### Setting the density of Cr2B (I4/mcm) by share of B replaced by C

Target: a density of 6.96 g/cm³ for Cr2B (I4/mcm), within 0.02 g/cm³. Setting: share of B replaced by C. Method: r2SCAN in VASP 6.6.1. The available settings are limited to 0, 25, 50, 75 and 100 %.

The first run, at 25 %, gives 7.00 g/cm³. The value is too high so far. One run is not enough to tell which direction helps, so we try 0 % next, which gives 6.90 g/cm³. The search ends without a match. The target of 6.96 g/cm³ falls between the results for the neighbouring settings 0 % and 25 %, and both miss the tolerance. 25 % comes closest with 7.00 g/cm³. Interpolating linearly puts the target at roughly 15 %.